# How the volume per atom of CoNi2RuSi8 (R-3m) depends on strain along [1-100] under uniaxial stress: status of the search

This part concerns CoNi2RuSi8 (R-3m). Using MACE-MPA-0 calculations in MACE, I search for the strain along [1-100] under uniaxial stress at which its volume per atom is 13.671 Å³, give or take 0.006 Å³. Runs are possible only at -3, -2, -1 and 0 %, so the answer has to come from these settings.

I started at 0 %, which gives 13.721 Å³. The value so far was too high. Since stretching a crystal usually gives it more volume, I moved to -2 %, on the side this points to, and obtained 13.659 Å³. Between -2 % and 0 % the value must pass the target, so I calculated at -1 % next and got 13.691 Å³. The search stops here without success. Between the neighbouring settings -2 % and -1 %, the result passes the target of 13.671 Å³, but neither of them comes within the tolerance. Of the two, -2 % is closer, giving 13.659 Å³. Linear interpolation between their results puts the target at about -1.6 %.